Our question concerns AlGaInN3 (Cc): what strain along [010] under uniaxial stress brings its volume per atom to 12.30 Å³, give or take 0.01 Å³? To find out, we run PET-OMAD-S calculations in UPET. The set of possible settings is fixed: runs can be made at -0.8, 0, +0.8 and +1.6 %, but not at any other value.

A first run at 0 % gives a value of 12.25 Å³.

Our current result is too low, and we know that stretching a crystal usually gives it more volume. This tells us which side of the range to search, and the next run, with +1.6 %, gives 12.34 Å³.

A linear estimate from the last two runs puts the target at roughly +0.89 %. The nearest setting available is +0.8 %, which gives 12.30 Å³.

At +0.8 % the result of 12.30 Å³ lies within the tolerance, and after three runs the search is complete.